Controlling the volume per atom of Ta2FeBiO8 (Cm) with the strain along [010] under uniaxial stress: a worked exercise

The volume per atom of Ta2FeBiO8 (Cm) depends on the strain along [010] under uniaxial stress. We look for the strain along [010] under uniaxial stress at which it equals 13.000 Å³, within 0.008 Å³. All runs use PET-OMat-S in UPET 0.3.1. The calculations are limited to the settings -1, 0, +1 and +2 %.

We begin at +1 %. The result is 13.106 Å³.

The value so far is too high. We know that stretching a crystal usually gives it more volume. This tells us which side to search. The next setting is −1 %, and it gives 13.002 Å³.

The tolerance is met. The search took two runs.